The question is which biaxial strain in the (0001) plane gives MgZnO2 (P3m1) a band gap of 3.345 eV, within 0.006 eV. It was answered by calculations with G0W0@PBE in VASP. Structures were relaxed with PBE first, and the properties were then calculated on those fixed structures with a different method. Bear in mind that we can only look at -2, -1, 0, +1 and +2 %, since those are the settings for which runs can be done here.

At 0 %, the starting point, the result is 3.414 eV. The result lies above the target. To learn which way to move, a second run was made at −2 %, and it gives 3.456 eV. That moved away from the target. Going the other way, to +2 %, gives 3.344 eV. That meets the target within the tolerance, which ends the search after three runs. To hit 3.345 eV exactly, interpolation between the runs suggests a setting of about +1.97 %.